At which thickness of a film with (11-20) faces does the mean nearest-neighbour distance of AuPd (R-3m) come to 2.7926 Å, within 0.0006 Å? We find out with PBE in Quantum ESPRESSO. The runs exist for 5.7, 7.2, 8.6 and 10.1 Å, and for no other settings.

Run one uses 5.7 Å and yields 2.7759 Å. With the first run placed at the extreme end of the range and its result too low, the search could only move in one direction. 8.6 Å was therefore tried next, giving 2.7913 Å. The last step goes the right way but not far enough. We move on to 10.1 Å. It gives 2.7928 Å. This lies within the tolerance of the target, so the search ends.